For WSe2 (P6_3/mmc), the biaxial strain in the (0001) plane is sought at which the minimum direct gap equals 2.05 eV to within 0.01 eV. The runs were made in tblite with GFN1-xTB. The runs are limited to -1, -0.5, 0, +0.5 and +1 %, and no other settings can be calculated.

A first run was made at 0 %, giving 1.97 eV. A second run at -0.5 % was needed, because the value was too low and one run alone gives no direction. It yielded 2.05 eV. The tolerance is met, so the search is ended here.